**Sc2AlGaO6 (P-6m2): strain along [0001] under uniaxial stress for a specified minimum direct gap**

The strain along [0001] under uniaxial stress that brings the minimum direct gap of Sc2AlGaO6 (P-6m2) to 3.370 eV ± 0.010 eV is sought, using PBE in CP2K 2026.2. The calculations used structures previously relaxed with PBEsol. Permitted settings for the runs are -1.6, -0.8, 0, +0.8 and +1.6 %. Intermediate values are not available.

Starting at 0 % gives 3.427 eV. This is too high, and one run does not show which direction lowers it. A second run at +1.6 % gives 3.298 eV. A linear estimate from the last two runs puts the target at about +0.71 %. The run at +0.8 %, the closest setting, gives 3.363 eV. That meets the target within the tolerance. The search stops here after three runs.